Searching among point defects in crystals that contain titanium for a crystal with a prescribed change in volume per atom

Which of 8 point defects in crystals that contain titanium has a change in volume per atom of 2.903 %, to within 0.200 %? To answer this, the change in volume per atom is calculated candidate by candidate with HSE12s, using the unnamed code.

Earlier calculations provide the distance to the site's neighbours for every candidate, and these values are collected in the table below.

```
candidate  crystal structure                      defect  mean distance to neighbours (Å)
Ti4AlRu5              P4/mmm                      25% Hf                             2.89
TiIr3             Cu3Au type  Hf-doped, cell of 32 atoms                             2.75
TiAg                  P4/nmm  Hf-doped, cell of 32 atoms                             2.92
Ti4Co7Ge6              Im-3m                    16.7% Sb                             2.51
Ti2Pd                 I4/mmm  Zr-doped, cell of 27 atoms                             2.98
Ti3Au                  Pm-3n                    12.5% Ni                             2.78
Ti2InN              P6_3/mmc  Ga-doped, cell of 32 atoms                             2.97
TiS                  WC type  Sn-doped, cell of 36 atoms                             2.62
```

For point defects in crystals that contain titanium, earlier results indicate that a larger distance to the site's neighbours mostly comes with a smaller change in volume per atom, so the next candidate is picked accordingly.

For Hf-doped TiIr3, with which the search opens, the result is 1.008 %. The result is below the target, so we continue with Ti4Co7Ge6 with 16.7% Sb, a candidate with a smaller distance to the site's neighbours (2.51 Å), and obtain 4.417 %. The straight line through the last two results hits the target near 2.62 Å in distance to the site's neighbours. Of the crystals left, Sn-doped TiS is nearest, with 2.62 Å. It comes out at 2.519 %. In total, three runs were carried out, and the search ends without locating the wanted crystal. From the trend in the results and the guiding rule, its distance to the site's neighbours ought to lie between 2.51 Å and 2.62 Å, but the remaining candidates all fall outside this window. The nearest value found belongs to Sn-doped TiS and amounts to 2.519 %.